**Search among crystals of space group C2/m for a target maximum zone-centre phonon frequency without LO shift**

Among 11 crystals of space group C2/m, the search looks for a maximum zone-centre phonon frequency without LO shift of 890.88 cm⁻¹, allowing 20.00 cm⁻¹. Each candidate is calculated separately with r2SCAN in the unnamed plane-wave code. The table lists the mean nearest-neighbour distance of every candidate, taken from earlier calculations.

<table>
<tr><th>candidate</th><th>mean nearest-neighbour distance (Å)</th></tr>
<tr><td>Sc4GaN5</td><td>2.205</td></tr>
<tr><td>Ba2Nb2O7</td><td>1.992</td></tr>
<tr><td>ZnWO3</td><td>1.931</td></tr>
<tr><td>Sc4In3N7</td><td>2.238</td></tr>
<tr><td>MgNb2O6</td><td>1.872</td></tr>
<tr><td>Mg2As2O7</td><td>1.746</td></tr>
<tr><td>MgP2O6</td><td>1.577</td></tr>
<tr><td>Sc2GaIn2N5</td><td>2.207</td></tr>
<tr><td>Ba2LaTaO6</td><td>2.180</td></tr>
<tr><td>MgZn3O4</td><td>2.114</td></tr>
<tr><td>ThTi2O6</td><td>1.937</td></tr>
</table>

For crystals of space group C2/m, earlier results link a larger mean nearest-neighbour distance to a lower maximum zone-centre phonon frequency without LO shift in most cases. Candidates are chosen with this in mind.

The search starts with MgP2O6, which gives 1289.68 cm⁻¹.

The result exceeds the target. Next comes Ba2Nb2O7, whose mean nearest-neighbour distance is larger at 1.992 Å. Result: 890.25 cm⁻¹.

With this result inside the tolerance, the crystal is identified and the search is complete after two runs.